Here is our question. At which pressure does the minimum optical phonon frequency of LiMgAs (half-Heusler) reach 354.29 cm⁻¹, within 5.00 cm⁻¹? We answer it with PBEsol calculations in GPAW. Keep in mind that only a few settings are available. They are 0, 5, 10 and 20 GPa.

Let us start with 0 GPa. The result is 247.97 cm⁻¹.

A result that is too low at the outermost setting leaves only one direction open. The subsequent run therefore used 10 GPa, for which the value was 310.92 cm⁻¹.

The last two runs define a straight line. That line hits the target near 16.9 GPa. We run at 20 GPa, the nearest setting, and obtain 354.89 cm⁻¹.

This result is within the tolerance. No more runs are needed.